We search 8 crystals that contain indium for a band gap of 0.933 eV, allowing 0.040 eV. The candidates are calculated one after another with PBEsol+D3, using SIESTA. These calculations use structures that had already been relaxed with r2SCAN.

Each candidate's mean atomic mass is already available, as the table shows.

| candidate | structure | mean atomic mass (u) |
|---|---|---|
| GaIn4Sb3As2 | Cm | 104.41 |
| GaIn2Sb3 | P3m1 | 110.77 |
| Al2In3As5 | I-4m2 | 77.30 |
| AlIn3N4 | Pc | 53.43 |
| InSiCN | P3m1 | 42.23 |
| Ga2InN3 | R3 | 49.38 |
| In2O3 | R-3c | 55.53 |
| In8As5P3 | Pm | 86.63 |

Earlier results for crystals that contain indium show that those with a higher mean atomic mass mostly have a smaller band gap. This guides the choice.

1. First, In8As5P3 is calculated. The result is 0.000 eV.
2. The result is below the target. We therefore turn to a crystal with a lower mean atomic mass, namely Ga2InN3 (49.38 u), and obtain 0.878 eV.
3. A straight line through the last two results puts the target at a mean atomic mass of about 47.05 u. Among the remaining candidates, InSiCN comes nearest, with 42.23 u, and gives 1.627 eV.

We can now state the result of the search. Based on what has been computed and on the rule that directed the choices, the mean atomic mass we are looking for lies between 42.23 u and 49.38 u. No untried candidate falls within these limits. The closest result remains that of Ga2InN3, at 0.878 eV.